A search through crystals with the zinc-blende structure for a given lattice parameter a

The task is to find a crystal among 13 crystals with the zinc-blende structure whose lattice parameter a is 6.37 Å. A deviation of 0.07 Å is allowed. We calculate one candidate after another with optB86b-vdW in VASP. We already have the mean atomic mass of each candidate. The table shows these values.

| candidate | mean atomic mass (u) |
|---|---|
| SiGe | 50.4 |
| ZrTe | 109.4 |
| InSb | 118.3 |
| CuBr | 71.7 |
| SnAs | 96.8 |
| CdSe | 95.7 |
| BAs | 42.9 |
| GaN | 41.9 |
| GePb | 139.9 |
| AlAs | 51.0 |
| TaC | 96.5 |
| GeSn | 95.7 |
| AlP | 29.0 |

For crystals with the zinc-blende structure, earlier results link two properties. A higher mean atomic mass mostly comes with a larger lattice parameter a. We pick candidates with this in mind.

First comes SiGe. The calculated lattice parameter a is 5.57 Å.

We are below the target. Next is CdSe, with a higher mean atomic mass of 95.7 u. Its result is 6.15 Å.

A straight line through the last two results puts the target at a mean atomic mass of about 112.9 u. Of the remaining candidates, ZrTe comes nearest, with 109.4 u. It gives 6.47 Å.

By a straight line through the last two results, we need a mean atomic mass of about 105.1 u. SnAs has 96.8 u, the nearest value left. Its result is 6.40 Å.

The value agrees with 6.37 Å within the tolerance. So this crystal is the one we wanted.